### Candidate search by electron affinity across sheets that contain tellurium

Target: an electron affinity of 4.17 eV, within 0.04 eV, among 12 sheets that contain tellurium. Each candidate is calculated in turn with r2SCAN in GPAW 26.7.0.

Earlier calculations give the mean nearest-neighbour distance for every candidate, as listed below.

```
candidate    mean nearest-neighbour distance (Å)
BaIn2Te4                                  3.0728
Sc2Te2Se                                  2.8338
BiSbTe3                                   3.0607
Mo2TeSe3                                  2.5591
SnBi2Te4                                  3.1021
BaBi2Te4                                  3.2039
GaIn5Te3Se3                               2.6413
In4Te2SeS                                 2.6568
GeBiSbTe4                                 2.9870
Al3TeSeS                                  2.4249
Sc2Te3                                    2.8806
PbSb2Te4                                  3.0881
```

As earlier results for sheets that contain tellurium show, a larger mean nearest-neighbour distance usually means a larger electron affinity. Candidates are chosen with this in mind.

Starting with Al3TeSeS gives an electron affinity of 3.75 eV. That is too low, so a crystal with a larger mean nearest-neighbour distance is next: In4Te2SeS, with a mean nearest-neighbour distance of 2.6568 Å. It gives 4.15 eV. The crystal meets the requirement, so no further candidates are checked. Total: two runs.